For SnTe (rock salt), the share of Te replaced by Se is sought at which the density amounts to 5.994 g/cm³, with a tolerance of 0.010 g/cm³. Calculations with PBE in the unnamed code serve to find it. The settings open to calculation are restricted to 0, 25, 50, 75 and 100 %.

The search is begun at 25 %, where 6.140 g/cm³ is obtained. This exceeds the target, but one run alone does not reveal how the value responds to the setting. A second run at 50 % gives 6.064 g/cm³. If the last two runs are joined by a straight line, the target is reached at about 73 %. The nearest setting that can be used is 75 %, where the value is 5.991 g/cm³. This value lies within the tolerance of the target, so the search is concluded after three runs.